The aim is to find, among 10 crystals of space group P4/mmm, one with a longitudinal speed of sound of 6.26 km/s within 0.10 km/s. Candidates are calculated one after the other with PET-MAD-S 1.6 in UPET.

For each candidate, the volume per atom from earlier calculations is given in the table.

| candidate | volume per atom (Å³) |
|---|---|
| LuYN2 | 13.98 |
| TiInN2 | 11.16 |
| Na2BrF | 20.54 |
| ZrAg5 | 18.34 |
| TiAl6W | 15.11 |
| TiNbAl5Cu | 15.33 |
| NbAl6W | 15.25 |
| NbPtRh2 | 14.79 |
| Y2Sc5AlN8 | 11.90 |
| CsRbF2 | 24.94 |

Since earlier results for crystals of space group P4/mmm mostly pair a larger volume per atom with a lower longitudinal speed of sound, the candidates are chosen accordingly. The first candidate is NbPtRh2, with a longitudinal speed of sound of 5.48 km/s. Below the target, the search moves to a smaller volume per atom and takes LuYN2 (13.98 Å³). This gives 6.22 km/s. This result lies within the tolerance, so this crystal is the one looked for.